We set out to find which pressure gives H5C9SClO (P-1) a lattice parameter c of 10.82 Å, within 0.03 Å, by calculating with r2SCAN+D3(BJ) in the unnamed plane-wave code. Any answer has to come from a short list, since runs are available at 0, 2, 4 and 8 GPa and nowhere in between.

Starting at 0 GPa, we obtain 11.20 Å. So far the value is too high. Since pressure usually shortens the lattice parameters, the next setting to try is 4 GPa, which gives 10.84 Å. This falls within the tolerance of the target, and the search ends after two runs.